Our aim was to find a candidate among 13 films with (11-20) faces with a surface energy within 0.06 J/m² of 1.00 J/m². The calculations were done one crystal at a time in MACE with MACE-MPA-0. From earlier calculations we already know the mean nearest-neighbour distance for every candidate. These values are shown here:

| candidate | crystal structure | film | mean nearest-neighbour distance (Å) |
|---|---|---|---|
| CuBi(11-20) | NiAs type | 8.8 Å | 2.671 |
| AuSbTe2(11-20) | R3m | 4.1 Å | 2.703 |
| MoP(11-20) | WC type | 4.9 Å | 2.420 |
| Al4NiHg(11-20) | R-3m | 8.3 Å | 2.448 |
| LaCeO3(11-20) | P3m1 | 3.9 Å | 2.227 |
| ZnGeO3(11-20) | R-3 | 10.0 Å | 1.903 |
| AlInSbAs(11-20) | P3m1 | 13.0 Å | 2.565 |
| TaP(11-20) | WC type | 16.4 Å | 2.509 |
| AlGa2In2P5(11-20) | R3m | 4.0 Å | 2.371 |
| NbAlN2(11-20) | P-3m1 | 5.8 Å | 1.970 |
| Ga2InSbAs2(11-20) | P3m1 | 4.3 Å | 2.515 |
| CoPd(11-20) | WC type | 5.3 Å | 2.453 |
| Zn2CdO3(11-20) | P3m1 | 6.7 Å | 1.972 |

Our choice was guided by earlier results for films with (11-20) faces, where those with a larger mean nearest-neighbour distance mostly have a lower surface energy.

1. The first candidate is AlGa2In2P5(11-20), and its surface energy comes out as 0.56 J/m².
2. Since this is too low, the next candidate should have a smaller mean nearest-neighbour distance. We chose LaCeO3(11-20) (2.227 Å) and got 0.69 J/m².
3. That falls short of the target. Moving to a smaller mean nearest-neighbour distance, we tried Zn2CdO3(11-20) at 1.972 Å, which gives 0.69 J/m².
4. This is too low, so next we tried a crystal with a smaller mean nearest-neighbour distance: ZnGeO3(11-20), whose mean nearest-neighbour distance is 1.903 Å. It gives 1.01 J/m².

Since this is within the tolerance of the target, we can stop here.